## Density among crystals that contain chlorine

The aim is to find, among 12 crystals that contain chlorine, one with a density of 3.45 g/cm³ within 0.06 g/cm³. Candidates are calculated one after the other with PBEsol in VASP.

The following table lists the mean atomic mass of each candidate, which is already available.

```
candidate	mean atomic mass (u)
CaH2Se3CCl (C2/m)	40.8
Ca2Cl3F (Pmn2_1)	34.3
Cs2TiCl6 (Fm-3m)	58.5
ZrPCl (P-4m2)	52.5
Cs2PdCl6 (Fm-3m)	65.0
KNaHCl (I-4m2)	24.6
Cu2AgCl3 (I-4m2)	56.9
BaSnC2S2N2Cl2 (Pm)	44.3
K2AuAsCl6 (Fm-3m)	56.3
Cs2AgSbCl6 (P4/mmm)	70.8
BiClF2 (P4/mmm)	70.6
K2ReCl6 (Fm-3m)	53.0
```

Since earlier results for crystals that contain chlorine mostly pair a higher mean atomic mass with a higher density, the candidates are chosen accordingly. For the first candidate, Cu2AgCl3, the density comes out as 4.60 g/cm³. Above the target, the search moves to a lower mean atomic mass and takes Ca2Cl3F (34.3 u). This gives 2.75 g/cm³. Joining the last two results by a straight line gives about 42.9 u as the mean atomic mass for the target. BaSnC2S2N2Cl2, with 44.3 u, is nearest among those left and gives 3.45 g/cm³. With a result inside the tolerance, this is the crystal sought, found after three runs.